# Selecting a candidate by minimum direct gap from crystals that contain gallium

To find which of 11 crystals that contain gallium reaches a minimum direct gap of 1.52 eV (within 0.10 eV), candidates were run one by one with r2SCANh in VASP. Before these calculations, all structures were relaxed using PBEsol. Known values of mean atomic mass for all candidates are given in the following table.

| candidate | mean atomic mass (u) |
|---|---|
| GaInSb2 (P3m1) | 107.02 |
| MgGaInO4 (R3m) | 38.98 |
| AlGa2As2P (Imm2) | 57.87 |
| GaInN2 (P-4m2) | 53.14 |
| AlGa2SbAs2 (Imm2) | 73.01 |
| Sc2GaInSe6 (R3) | 74.83 |
| AlGa2N3 (P6_3mc) | 34.74 |
| GaIn4Sb3As2 (Imm2) | 104.41 |
| GaInAsP (P3m1) | 72.61 |
| GaAs (wurtzite) | 72.32 |
| GaInAs2 (P-4m2) | 83.60 |

Earlier results for crystals that contain gallium show that those with a higher mean atomic mass mostly have a smaller minimum direct gap. This guides the choice of candidates.

First up is GaInAsP, at 0.75 eV.

Too low. Moving to a lower mean atomic mass, the next candidate is AlGa2As2P (57.87 u), which gives 2.12 eV.

From the last two results, a linear estimate calls for a mean atomic mass of roughly 64.33 u. Next is GaAs, with 72.32 u, returning 1.48 eV.

Since this crystal fits, the search stops after three runs.